The aim here is to identify, among 10 crystals that contain aluminium, a crystal whose elastic constant C11 equals 296.51 GPa within 7.00 GPa. Candidates are calculated one after another with HSE12s in the unnamed plane-wave code. The candidates, together with their mean nearest-neighbour distances from earlier calculations, are listed below.

```
candidate   structure  mean nearest-neighbour distance (Å)
Al4Co2AgRu     I4/mmm                                 2.46
Al2NiPt       Heusler                                 2.57
Al2NiRh       Heusler                                 2.53
AlGaAg2O4        R-3m                                 1.99
Al2NiCu       Heusler                                 2.52
AlGaCu2O4        R-3m                                 1.87
AlGaAu2O4        R-3m                                 1.98
Al4Co2RhRu     I4/mmm                                 2.49
Al2NiAg       Heusler                                 2.62
Al3NiAg2       P4/mmm                                 2.65
```

For crystals that contain aluminium, earlier results suggest that a larger mean nearest-neighbour distance usually accompanies a lower elastic constant C11, and the candidates are chosen with this in mind. The search begins with Al2NiCu, whose elastic constant C11 is calculated to be 190.75 GPa. The result lies below the target. A candidate with a smaller mean nearest-neighbour distance is therefore selected, namely AlGaAg2O4, at 1.99 Å, and its calculation yields 291.86 GPa. With this value, the crystal meets the target of 296.51 GPa and the search is complete after two runs.